We searched among 15 crystals that contain phosphorus for one with a minimum direct gap of 1.739 eV, within 0.070 eV, calculating the minimum direct gap with HSE06 in VASP for one candidate at a time. Prior to these calculations, the crystal structures were relaxed with PBE. As a guide to the search, the table below lists the mean atomic mass of each candidate, which is already known.

| candidate | mean atomic mass (u) |
|---|---|
| Al2AsP (C2) | 39.96 |
| B4Sb3P (Amm2) | 54.94 |
| B3SbAsP (P3m1) | 43.35 |
| Ga2AsP (C2) | 61.34 |
| GaIn3Sb3P (Pmm2) | 101.30 |
| Al3AsP2 (I-4m2) | 36.30 |
| AlInP2 (P3m1) | 50.94 |
| Ga3InAsP3 (P3m1) | 61.48 |
| Sc2BeP2S (P-6m2) | 32.16 |
| Al4B4As3P5 (P3m1) | 33.18 |
| Ga3As2P (I-4m2) | 65.00 |
| GaIn2P3 (P3m1) | 65.38 |
| AlIn2P3 (P3m1) | 58.26 |
| Al2Ga3As4P (R3m) | 59.38 |
| AlGaInP3 (P3m1) | 50.74 |

Among crystals that contain phosphorus, earlier results indicate that a higher mean atomic mass is mostly accompanied by a smaller minimum direct gap. This relation was used to select the next candidate.

The initial calculation, for AlInP2, gives 2.300 eV. As the value lies above the target, the search continued with GaIn2P3, which has a higher mean atomic mass of 65.38 u and gives 1.248 eV. Going by a linear estimate through the last two results, the target lies at a mean atomic mass near 58.64 u. Among the remaining crystals, AlIn2P3 is closest with 58.26 u, and it gives 1.905 eV. A straight line through the last two results puts the target at a mean atomic mass of about 60.06 u. Of the candidates left, Al2Ga3As4P comes nearest, with 59.38 u. It gives 1.733 eV. Its value matches the target of 1.739 eV within the tolerance, so this is the crystal that was sought.